Using MEAM in LAMMPS 22 Jul 2025, we search for the biaxial strain in the (110) plane that gives MnFeNi6 (P4/mmm) a strain normal to the plane of -0.983 %, within 0.200 %. At settings other than -2.4, -1.2, +1.2 and +2.4 %, no runs could be done.

The search begins at -1.2 %, and the result there is 1.001 %.
Up to this point the value was too high. It is known that a crystal that is stretched in a plane usually gets thinner across it, so the search moved to +2.4 % and obtained -1.617 %.
A linear estimate from the last two runs puts the target at about +1.5 %, so the next run is at +1.2 %, the nearest setting available. It gives -0.866 %.
This meets the target within the tolerance, which ended the search.

The complete set of runs, in the order in which they were made, is shown in the table below.

```
strain (%)  normal strain (%)
-1.2                    1.001
2.4                    -1.617
1.2                    -0.866
```